### The density of TaNb2CoRu8 (Cm) as a function of biaxial strain in the (001) plane

For TaNb2CoRu8 (Cm), the density depends on the biaxial strain in the (001) plane. We look for the setting that gives 12.12 g/cm³, within 0.01 g/cm³, using r2SCAN in VASP. Runs can only be made at -1.5, -1, -0.5 and 0 %.

The search begins at 0 %, and this run gives 11.96 g/cm³.

Here the result is too low. Since stretching a crystal usually lowers its density, we can tell where to look rather than guess. The next run uses -0.5 %, and it yields 12.04 g/cm³.

The last two runs define a straight line. It meets the target at about -1.00 %, so we take the nearest setting, -1 %. The result is 12.12 g/cm³.

This meets the target of 12.12 g/cm³ within the tolerance. The search took three runs.